The aim is a minimum direct gap of 0.9 eV, within 0.1 eV, among 8 crystals that contain cadmium. Each candidate gets its own PW91 calculation in Elk. Relaxation of the structures was done separately, with PBEsol, ahead of these runs. Known mean atomic mass for all candidates:

| candidate | structure | mean atomic mass (u) |
|---|---|---|
| CdGeN2 | R-3m | 53.3 |
| CdSe | wurtzite | 95.7 |
| CdS | zinc blende | 72.2 |
| CdCu2SiTe4 | I-42m | 97.2 |
| CaCd2As2 | P-3m1 | 82.9 |
| CdTe | wurtzite | 120.0 |
| CdS | wurtzite | 72.2 |
| CaCd2P2 | P-3m1 | 65.4 |

For crystals that contain cadmium, past results show a higher mean atomic mass usually together with a smaller minimum direct gap. Candidates are picked accordingly.

A first calculation on CaCd2As2 returns 0.3 eV.

Since this falls short, a candidate with a lower mean atomic mass is chosen: CaCd2P2 (65.4 u), which returns 0.9 eV.

That matches the target within tolerance, and the search ends with this crystal.